Calculations with PBEsol in the unnamed plane-wave code are used to identify the strain along [001] under uniaxial stress that brings the maximum zone-centre phonon frequency without LO shift of ThOs2Si2 (I4/mmm) to 412.0 cm⁻¹, within 5.0 cm⁻¹. For this purpose, computations are limited to the values -1.5, 0, +1.5 and +3 %.

At 0 %, the first run produces a value of 398.3 cm⁻¹. This value is too low, and a single run does not indicate in which direction to proceed. A second run is therefore made at +1.5 %, giving 391.9 cm⁻¹. The previous step moved away from the target, so the search turns to -1.5 %, on the opposite side. This yields 421.7 cm⁻¹. No available setting reproduces the target of 412.0 cm⁻¹ within the tolerance. It lies between the results for the neighbouring settings -1.5 % and 0 %, of which -1.5 % comes closer, giving 421.7 cm⁻¹. A straight line through the two results reaches the target at approximately -0.9 %.